We search for the strain along the line at right angles to a shortest lattice vector under uniaxial stress that sets the band gap of WS2 (single layer) to 1.84 eV within 0.01 eV. Each run uses PBEsol in GPAW. Calculations are available only at 0, +0.5, +1 and +2 %.

Our first run uses 0 % and returns 1.94 eV. A value that is too high results from the first, extreme setting. Only the settings on one side stay in play. +0.5 % follows and gives 1.91 eV. A straight line through the last two runs reaches the target near +1.67 %. The nearest available setting is +2 %. It gives 1.84 eV. With this result inside the tolerance, the search stops.